Out of 15 crystals of space group Pnma, which has a minimum direct gap of 4.8 eV, within 0.1 eV? I computed candidates one after another with PBEsol in VASP 6.6.1. Each candidate's mean nearest-neighbour distance, from earlier calculations:

```
candidate  mean nearest-neighbour distance (Å)
ZnSO4                                     1.56
ScBiO3                                    2.14
YGaO3                                     2.03
ScGaO3                                    1.98
CaLiN                                     2.18
La3NbO7                                   2.15
MgSO4                                     1.56
LaLuS3                                    2.66
YHO2                                      1.47
BaBr2                                     3.24
CsSnBr3                                   3.03
LiMgN                                     2.10
LaGaO3                                    2.06
ZnIn2O4                                   2.00
SrCO3                                     1.55
```

Going by past results for crystals of space group Pnma, those with a larger mean nearest-neighbour distance mostly show a smaller minimum direct gap, and the candidate is chosen accordingly.

The first candidate is ZnIn2O4, with a minimum direct gap of 0.8 eV. Fell short. Next, YHO2, whose mean nearest-neighbour distance is smaller at 1.47 Å, gives 4.9 eV. So this one matches 4.8 eV, and the search ends here.